Selecting a crystal from crystals that contain silicon by its minimum direct gap

The target is a minimum direct gap of 4.5 eV, within 0.2 eV, and the candidates are 10 crystals that contain silicon. Calculations with WC in PySCF are run for one candidate after another. Before these calculations, the structures had been relaxed with a different method, PBEsol.

For all candidates, the mean atomic mass is available before the search begins. The values are as follows.

```
candidate              mean atomic mass (u)
Si3Sn (P-4m2)                            51
SiC (zinc blende)                        20
Cr2WSi6 (C222)                           51
SnSiO4 (C222_1)                          35
ZrSiC2 (P3m1)                            36
SiO2 (P4_2/mnm)                          20
VCoSi (half-Heusler)                     46
SiO2 (P3_221)                            20
Si4GeSn (Imm2)                           51
ZrPdSi (half-Heusler)                    75
```

Earlier results for crystals that contain silicon show that those with a higher mean atomic mass mostly have a smaller minimum direct gap. The next candidate is chosen with this in mind. For the first candidate, Cr2WSi6, the calculation gives 0.4 eV. To bring the value up, the next candidate should have a lower mean atomic mass. The choice is SiC, at 20 u, which gives 4.5 eV. This crystal is the one that was looked for, so the search ends here.